Using PBE in VASP 6.6.1, I searched for the share of Cl replaced by I at which the mean nearest-neighbour distance of Rb2HfCl6 (Fm-3m) equals 2.745 Å, within a tolerance of 0.020 Å. The calculations can only be carried out at 0, 33.3, 50, 83.3 and 100 %, so the answer is limited to these settings.

The calculation at 50 %, the first of the series, gave 2.916 Å. This value is too high. As one run does not show which way to go, I tried 83.3 % next, which gave 3.039 Å. A linear estimate from the last two runs places the target at about 4 %. I ran the nearest available setting, 0 %, and obtained 2.732 Å. With this result the target is met within the tolerance, after three runs.